Among 10 crystals that contain niobium, we look for one whose band gap is 1.381 eV, to within 0.100 eV. Each candidate is calculated in turn with LDA, using VASP 6.6.1. The structures used here are not relaxed with the present method but had been relaxed earlier with PBEsol.

For every candidate the mean atomic mass is already known, and the table below lists it.

```
candidate                  mean atomic mass (u)
NbAlO4 (P2_1)                              30.6
AgNbO3 (cubic perovskite)                  49.8
Li2TaNbO6 (R3)                             38.4
Li4TaNb3O12 (R3)                           34.0
TaNb3N4 (Imm2)                             64.5
TaNbI8 (P422)                             128.9
LiNbS2 (P3m1)                              41.0
KLiNb2O6 (R3)                              32.8
ZrNb3N4 (R-3m)                             53.2
Nb2C (R-3m)                                65.9
```

Earlier results for crystals that contain niobium show that those with a higher mean atomic mass mostly have a smaller band gap. This guides the choice of the next candidate.

1. We begin with Nb2C and obtain 0.000 eV.
2. Too low. Following the rule of thumb, we choose Li2TaNbO6, whose mean atomic mass of 38.4 u is lower, and find 3.414 eV.
3. The two latest results, taken on a straight line, point to a mean atomic mass of roughly 54.8 u. We choose ZrNb3N4, whose mean atomic mass of 53.2 u is the nearest remaining, and obtain 0.000 eV.
4. A straight line through the last two results puts the target at a mean atomic mass of about 47.2 u. Of the remaining candidates, AgNbO3 comes nearest, at 49.8 u, and it gives 1.363 eV.

This crystal satisfies the search, which ends here after four runs.